We looked for the shear strain between [11-20] and [0001] at which the mean nearest-neighbour distance of SbAs (R3m) comes to 2.729 Å, give or take 0.001 Å. All runs were done with PBEsol in VASP. We only have calculations at 0, +1.5, +3 and +4.5 %, so those are the settings to choose from.

We start at +1.5 %, which gives 2.736 Å. The target is lower than that, but one point isn't enough to know which way to go. A run at +3 % gives 2.733 Å. Going by a straight line through the last two runs, the target should be at about +5.0 %. Running at the nearest setting, +4.5 %, gives 2.729 Å. This is close enough to the target of 2.729 Å, and the search ends after three runs.